On finding a specified transverse speed of sound among crystals of four elements

One of 12 crystals of four elements is to be identified whose transverse speed of sound comes to 1.779 km/s, within 0.080 km/s. The candidates are calculated in turn with SevenNet-0 in SevenNet.

The volume per atom of each candidate is known from earlier calculations and is listed in the following table.

| candidate | structure | volume per atom (Å³) |
|---|---|---|
| In3AsPN | Imm2 | 23.5 |
| In3SbAsN | P3m1 | 26.4 |
| ZnAg2SiS4 | I-42m | 21.3 |
| Ca6SnPbO2 | Fm-3m | 23.0 |
| Mn2Al2SiGe | P4mm | 14.4 |
| YAlIn2O6 | R3 | 12.5 |
| TiMo2Si2C5 | R3m | 11.8 |
| LiInSn2O6 | R3 | 12.4 |
| Zr2HfNbO8 | Cm | 14.4 |
| K2Si2Ge2O7 | P-3m1 | 15.6 |
| Sc8AlGaN10 | P-1 | 11.0 |
| Ti2Mo2CN | Imm2 | 12.7 |

Within crystals of four elements, those with a larger volume per atom have in earlier results mostly shown a lower transverse speed of sound. The next candidate is chosen with this in mind. Starting with Ti2Mo2CN, one obtains 3.771 km/s. The value lies above the target. Choosing a larger volume per atom, the next candidate is In3AsPN at 23.5 Å³, giving 1.825 km/s. With this result the search among the crystals is complete, after two runs.